Calculations with r2SCAN+SOC in the unnamed code are run on 8 crystals that contain titanium in turn. The aim is a density of states near the Fermi level of 0.226 states/eV per atom. The tolerance is 0.010 states/eV per atom. Each candidate has a volume per atom from earlier calculations. These values are collected in the following table.

| candidate | structure | volume per atom (Å³) |
|---|---|---|
| Sc2TiN3 | P-3m1 | 10.6 |
| TiPd2Sn | Heusler | 16.5 |
| Ti4ZnPbN2 | P-6m2 | 14.0 |
| TiWSi4 | F222 | 13.7 |
| TiNbSi4 | F222 | 14.3 |
| TiMoSi4 | F222 | 13.7 |
| Ti2Mo | I4/mmm | 16.4 |
| TiTaSi4 | F222 | 14.2 |

For crystals that contain titanium, earlier results show a trend. Where the volume per atom is larger, the density of states near the Fermi level is mostly higher. The choice of candidates follows this trend.

The search starts with TiWSi4. The result is 0.278 states/eV per atom.

The value is too high. Sc2TiN3 is calculated next, because its volume per atom of 10.6 Å³ is smaller. The result is 0.224 states/eV per atom.

This is the crystal the search was looking for. It was found after two runs.